Calculations with r2SCAN in the unnamed plane-wave code were run one candidate at a time to find which of 13 crystals of three elements gives an effective hole mass of 1.941 mₑ within 0.070 mₑ.

From earlier calculations, the band gap was available for every candidate:

```
candidate  structure  band gap (eV)
GaInS3           R32          0.896
CsRbO2          Imm2          2.168
ZnGeP2         P-4m2          0.447
CdSiP2         I-42d          1.604
Si4SnC5        I-4m2          1.440
ZnTe2O5         Pbcn          2.717
Si2SnC3       Cmc2_1          2.832
Zn3CdO4        P-4m2          0.657
Al2AsP        Pmn2_1          1.737
AlGa4Sb5       I-4m2          0.632
ZnSiO3           R3c          4.581
CaZn5O6         P3m1          1.281
LiBiO2          R-3m          1.522
```

Previous results for crystals of three elements had shown that a larger band gap was mostly accompanied by a larger effective hole mass, and the next pick was based on this.

A first calculation for LiBiO2 returned 1.215 mₑ. Too low. The next candidate, Si2SnC3, had a larger band gap (2.832 eV) and gave 0.595 mₑ. For Si2SnC3, the value went the wrong way despite the band gap. Other factors evidently played a part, and the search went on. To bring the value up, a larger band gap was needed. ZnSiO3, at 4.581 eV, was calculated and returned 1.985 mₑ. The result met the target of 1.941 mₑ within the tolerance, so this was the crystal being sought.